Sought: the biaxial strain in the (0001) plane that brings the volume per atom of AlGaCu2O4 (P-3m1) to 10.32 Å³, within 0.03 Å³. Each run uses PBE in VASP 6.6.1. Runs are restricted to -3, -2, -1 and 0 %, and the search is confined to these settings.

At -2 %, the first calculation gives 10.49 Å³.

It is known that stretching a crystal usually gives it more volume. Because the current value is too high, the next run used -3 % and obtained 10.31 Å³.

This is within the tolerance. The search is complete after two runs.

By interpolation between runs, the exact value 10.32 Å³ corresponds to about -2.94 %.